Using VASP with HSE06, 14 crystals that contain sulfur are screened one at a time for a minimum direct gap of 1.190 eV, within 0.100 eV. Prior to the calculations, each structure was relaxed with r2SCAN. Already available for all candidates is the mean atomic mass, shown below.

```
candidate   structure  mean atomic mass (u)
Cd3Se2S          Immm                 87.87
Cu2HgGeS4       I-42m                 66.07
MgS          P4_2/mnm                 28.18
Pb4TeSe2S      P4/mmm                143.30
BaPdS3       P6_3/mmc                 67.99
Zn3CdS4         P-4m2                 54.60
MgZnCd2S4         R3m                 55.34
FeS2             Pnnm                 39.99
ZrCuAgHgS4        I-4                 73.93
AlS              Pnnm                 29.52
AlAg2BS4          I-4                 47.72
TiSn3S8          R-3m                 55.04
PtS          P4_2/mmc                113.57
AlCuSeS           P-4                 50.39
```

For crystals that contain sulfur, earlier results link a higher mean atomic mass to a smaller minimum direct gap in most cases. The choice of candidates follows that trend. A first calculation for TiSn3S8 returns 1.452 eV. With the result too high, the search moves to Cu2HgGeS4, whose mean atomic mass is 66.07 u, a higher value. It yields 1.124 eV. That matches the target of 1.190 eV, and the search ends after two runs.